Target: an in-plane stress of 2.8 GPa for ScVO4 (I4_1/amd), within 0.7 GPa. Setting: biaxial strain in the (110) plane. Method: PBEsol in Quantum ESPRESSO. Calculations are available only at -3, -1.5, +1.5 and +3 %.

We start at −1.5 %. This gives −3.4 GPa. The value so far is too low. Since more stretching needs more tensile stress, the next run uses +1.5 %. It gives 3.1 GPa. The target is reached within the tolerance. In total, two runs were made.